I am searching for the share of Ge replaced by Ti that brings the lattice parameter c of GeO2 (P3_221) to 5.754 Å, within 0.030 Å. Each run is a PBE calculation in ABINIT. For this, I am restricted to runs at 0, 33.3, 66.7 and 100 %.

At 33.3 % the result is 5.867 Å. The value is above the target. To find out which way to move, I ran 100 %, which gives 6.315 Å. The last step went the wrong way, so I went to 0 %, on the other side. It gives 5.747 Å. Good enough: the result is within tolerance, and I made three runs in total.